Using PET-MAD-S 1.6 in UPET, the elastic constant C13 is calculated for candidates from a set of 12 crystals of four elements, one after another, until one reaches 95 GPa within 5 GPa. The table below lists the mean nearest-neighbour distance of each candidate, taken from earlier calculations.

```
candidate           mean nearest-neighbour distance (Å)
Mg2Cd2HgSe5 (P3m1)                                2.618
NaSnHBr2 (P4/mmm)                                 2.675
Zn2HgSn3P6 (P-4m2)                                2.460
Li2AlInSe4 (I-4)                                  2.463
Cs2Rb2PBr (R-3m)                                  3.482
TiNbAlC (P6_3mc)                                  2.313
ZnHg3Te3Se (R3m)                                  2.699
Li2SbPO6 (R-3)                                    1.780
NbW3CN3 (P3m1)                                    2.173
Ga4Sb2AsP (P-42m)                                 2.484
In4Sb2AsP (P3m1)                                  2.675
ScAlBiN3 (P3m1)                                   2.211
```

For crystals of four elements, earlier results show a general trend: where the mean nearest-neighbour distance is larger, the elastic constant C13 is mostly lower. This trend guides the choice.

The calculation for Ga4Sb2AsP, the first candidate, gives 41 GPa. Because the last result is too low, the search moves to a crystal with a smaller mean nearest-neighbour distance, namely NbW3CN3 (2.173 Å). The result is 181 GPa. A straight line through the last two results places the target at a mean nearest-neighbour distance of about 2.364 Å. Of the remaining candidates, TiNbAlC comes nearest, with 2.313 Å, and it gives 98 GPa. That result is within the tolerance, so this is the crystal that was sought.